This page records a search among 11 films with (10-10) faces for a surface energy of 2.225 J/m² (tolerance 0.100 J/m²). Each candidate was calculated individually with PBE as implemented in GPAW 26.7.0. The mean nearest-neighbour distance of each candidate is known from earlier calculations and is listed in the table below.

```
candidate,crystal structure,film,mean nearest-neighbour distance (Å)
TiNbC2(10-10),R-3m,5.4 Å,2.0194
ZrTaB2(10-10),R-3m,4.8 Å,2.0949
K2PtF6(10-10),P-3m1,15.3 Å,2.1623
ZnPbSeS(10-10),P6_3mc,3.4 Å,2.4695
Al(10-10),hcp,9.8 Å,2.8228
Al6Cu2Ru(10-10),P-3m1,10.6 Å,2.4804
NbC(10-10),P6_3/mmc,12.8 Å,2.1169
Co2Rh(10-10),CdI2 type,4.5 Å,2.4231
ScInS3(10-10),P6_3/mmc,3.6 Å,2.5225
HfTi2C3(10-10),P-3m1,10.9 Å,2.1093
Sn2PbS3(10-10),P-3m1,10.8 Å,2.6977
```

For films with (10-10) faces, earlier results indicate that the surface energy is mostly lower where the mean nearest-neighbour distance is larger. The choice of candidates follows this tendency. Starting with Al6Cu2Ru(10-10), the result is 1.461 J/m². The value lies below the target. Co2Rh(10-10), whose mean nearest-neighbour distance is smaller at 2.4231 Å, is therefore calculated next and gives 2.245 J/m². Since the value is within the tolerance, this crystal is identified as the one sought, and no further candidates need to be examined.